The aim is to identify, among 10 films that contain indium, one with an ionisation energy of 5.87 eV (within 0.03 eV), calculating candidates one after another with HSE06@PBE in GPAW. The geometries used here come from an earlier relaxation with r2SCAN.

From earlier calculations, the band gap is already known for every candidate. These values are collected below.

| candidate | crystal structure | film | band gap (eV) |
|---|---|---|---|
| AgInTe2(110) | I-42d | 4.5 Å | 2.370 |
| Al2GaInSb2P2(010) | Cm | 6.2 Å | 1.076 |
| RbInTe2(101) | I4/mcm | 11.3 Å | 2.099 |
| AlGa2InP4(010) | Cm | 9.8 Å | 2.286 |
| Ga2InAsP2(010) | Cm | 8.0 Å | 1.901 |
| InCl(100) | Cmcm | 4.3 Å | 3.290 |
| AlInAs2(100) | Pmn2_1 | 6.2 Å | 1.175 |
| AlIn2As3(100) | I-4m2 | 8.4 Å | 1.653 |
| Ga2InP3(110) | Cmc2_1 | 7.7 Å | 2.513 |
| AlGaInP3(010) | Cm | 5.9 Å | 1.307 |

In earlier results for films that contain indium, a larger band gap usually came with a higher ionisation energy. Candidates were selected with this in mind. Calculation starts with Ga2InAsP2(010), which gives 5.60 eV. Below target. Next is Ga2InP3(110), chosen for its larger band gap (2.513 eV), with the result 5.95 eV. From a straight line through the two most recent results, the target corresponds to a band gap of roughly 2.373 eV. The nearest remaining candidate, AgInTe2(110) (2.370 eV), gives 5.93 eV. Joining the last two results by a straight line gives an estimated band gap of about 1.941 eV, and RbInTe2(101), with 2.099 eV, is the closest candidate left. Its result is 5.16 eV. Next, AlGa2InP4(010) is chosen, since its band gap of 2.286 eV lies nearest to 2.349 eV, where a straight line through the last two results meets the target. It gives 5.86 eV. The search thus ends with this crystal, which meets the target within the tolerance.